A target electron affinity of 3.84 eV for BeCdSn2P4 (I-4), within 0.02 eV, is approached by varying the thickness of a film with (100) faces, with each run computed using PBE+D3 in GPAW. All calculations were carried out on structures previously relaxed with r2SCAN. No settings other than 5.7, 8.5, 11.3 and 14.2 Å were available for the calculations.

The search is started at 8.5 Å, where 3.81 eV is obtained. Since the value is too low and its dependence on the setting is not yet known, a run at 5.7 Å is added, giving 3.47 eV. Since the previous step increased the deviation, a run on the opposite side, at 11.3 Å, is performed and gives 3.85 eV. The tolerance is therefore satisfied, and the search was completed after three runs.